Calculations with r2SCAN in VASP 6.6.1 are used to find the strain along [001] under uniaxial stress that brings the mean nearest-neighbour distance of LaAl2BiO6 (I-42m) to 2.015 Å, within 0.001 Å. Calculations are available only at the following settings: -1.5, -1, -0.5 and 0 %.

A first run is made at 0 %. It gives 2.021 Å.

The value so far is too high. Since stretching a crystal usually moves its atoms apart, the next run uses -1 %, which gives 2.014 Å. This is within the tolerance, which ends the search after two runs.